**Adjusting thickness of a film with (010) faces to reach a target density of states near the Fermi level for TaNbN2 (Pmm2)**

The task is to find the thickness of a film with (010) faces at which TaNbN2 (Pmm2) has a density of states near the Fermi level of 0.34 states/eV per atom, to within 0.02 states/eV per atom. I use PBEsol in Quantum ESPRESSO 7.5 for the runs. Calculations can be run at 4.4, 7.3, 10.3 and 13.2 Å, but not at values in between or beyond these.

I start at 10.3 Å, which gives 0.41 states/eV per atom. Since the result is too high and one point does not show the direction, I add a run at 7.3 Å. It yields 0.54 states/eV per atom.

The last step went the wrong way, so I run at 13.2 Å, on the other side. It gives 0.35 states/eV per atom. The value is within the tolerance, which completes the search in three runs.